## Selection from crystals of space group R32 that contain oxygen by minimum direct gap

To identify which of 10 crystals of space group R32 that contain oxygen reaches a minimum direct gap of 5.79 eV within 0.10 eV, the minimum direct gap is calculated candidate by candidate with HSE06 as implemented in VASP 6.6.1. The calculations were carried out on structures that had already been relaxed with r2SCAN.

The following table gives the mean atomic mass of every candidate, which is known in advance.

| candidate | mean atomic mass (u) |
|---|---|
| SrZrAl2O6 | 32.88 |
| LuYSc2O6 | 44.98 |
| SrAl2B2O7 | 22.93 |
| BaSc2TiO6 | 37.11 |
| YSc2AlO6 | 30.18 |
| BaSc2B2O7 | 30.07 |
| ScAlO3 | 23.99 |
| BaHfAl2O6 | 46.58 |
| LaYSc2O6 | 41.37 |
| SrAl2SnO6 | 35.63 |

The choice of candidates was guided by earlier results for crystals of space group R32 that contain oxygen, according to which those with a higher mean atomic mass mostly show a smaller minimum direct gap.

Calculation of LaYSc2O6 as the first candidate yields 5.64 eV. The result lies below the target. Accordingly, BaSc2TiO6, whose mean atomic mass of 37.11 u is lower, is calculated next and gives 3.48 eV. Contrary to expectation, the calculation of BaSc2TiO6 moves the result away from the target. The mean atomic mass is thus not all that counts, and the search is continued. To raise the result, a crystal with a lower mean atomic mass is selected: SrAl2B2O7 (22.93 u). Its calculation yields 6.41 eV. A straight line through the last two results places the target at a mean atomic mass of about 25.93 u. Of the remaining candidates, ScAlO3 comes nearest (23.99 u) and gives 6.39 eV. The result lies above the target. Accordingly, BaSc2B2O7, whose mean atomic mass of 30.07 u is higher, is calculated next and gives 5.74 eV. The target of 5.79 eV is reached within the tolerance, and the search was completed after five runs with this crystal.